We ask which of 16 sheets that contain selenium has an electron affinity of 4.789 eV, within 0.060 eV. The electron affinity is calculated with LDA in CP2K, one candidate at a time. As a starting point, the following table gives the band gap of each candidate, taken from earlier calculations.

```
candidate	form	band gap (eV)
Al2GaSe2S	single layer	2.106
Bi4Se5S	2 layers	0.443
Zr3Se2S4	single layer	0.588
Bi2Sb4Te3Se6	single layer	0.711
Bi2Se3	parallel, Se over Se	0.543
InSe	parallel, Se over a hollow	0.999
MoSe2	turned 180°, Se over a hollow	1.242
Sb4Se5S	single layer	0.824
BiAs3Te4Se2	single layer	0.671
GeAsSe	3 layers	1.574
Ti2SeS3	single layer	0.227
AlSe	5 layers	1.193
ZrSe2	2 layers	0.193
In2Sb2Te3Se3	single layer	0.230
Bi2Te2Se	2 layers	0.489
Sb4Se3S3	2 layers	0.813
```

Earlier results give a useful pointer here: among sheets that contain selenium, those with a larger band gap tend, in most cases, to have a smaller electron affinity.

1. The search starts with Ti2SeS3, whose electron affinity is found to be 6.024 eV.
2. Being above the target, this result leads us to AlSe, which has a larger band gap of 1.193 eV. The calculation returns 3.674 eV.
3. A straight line through the last two results puts the target at a band gap of about 0.735 eV. Among the remaining candidates, Bi2Sb4Te3Se6 comes nearest, at 0.711 eV, and it gives 4.812 eV.

Since this result falls within the tolerance, this is the crystal that was sought, found after three runs.